### The minimum optical phonon frequency of crystals of space group I-4m2: a screening

We search 9 crystals of space group I-4m2 for one whose minimum optical phonon frequency equals 37 cm⁻¹ within 4 cm⁻¹. Each candidate in turn gets a calculation with GFN1-xTB in tblite. The table below lists the bulk modulus of every candidate, taken from earlier calculations.

<table>
<tr><th>candidate</th><th>bulk modulus (GPa)</th></tr>
<tr><td>AlGa4SbAs4</td><td>58</td></tr>
<tr><td>In3AsP2</td><td>62</td></tr>
<tr><td>AlGa2As2P</td><td>62</td></tr>
<tr><td>Si4SnC5</td><td>196</td></tr>
<tr><td>Si9Sn</td><td>82</td></tr>
<tr><td>Ga7SbAs6</td><td>56</td></tr>
<tr><td>TiSi4C5</td><td>188</td></tr>
<tr><td>Al5In2P7</td><td>70</td></tr>
<tr><td>Si2Sn</td><td>74</td></tr>
</table>

Earlier results for crystals of space group I-4m2 show that those with a higher bulk modulus mostly have a higher minimum optical phonon frequency, and this guides the choice of the next candidate.

The first candidate, AlGa4SbAs4, gives 31 cm⁻¹.

This is too low, so the next candidate has a higher bulk modulus: Al5In2P7, with 70 GPa. It gives 46 cm⁻¹.

A lower bulk modulus should bring the value down, so we try In3AsP2 (62 GPa) and find 37 cm⁻¹.

That matches the target of 37 cm⁻¹, and the search stops after three runs.